The search described here concerns the biaxial strain in its plane at which the band gap of WS2 (single layer) attains 1.93 eV, allowing a deviation of 0.03 eV. It relies on calculations with r2SCAN, run in VASP. The set of permitted settings comprises -0.8, 0, +0.8 and +1.6 % and nothing beyond these.

A first calculation is carried out at +1.6 % and returns 1.49 eV. The search began at the edge of the range of settings, where the computed value proved too low. All remaining candidates lie on a single side, and among them +0.8 % is examined next, with a result of 1.69 eV.

According to a linear estimate from the last two runs, the target lies at about -0.16 %. The calculation is carried out at 0 %, the nearest available setting, and produces 1.91 eV. This agrees with the target within the tolerance, so no further calculation is required.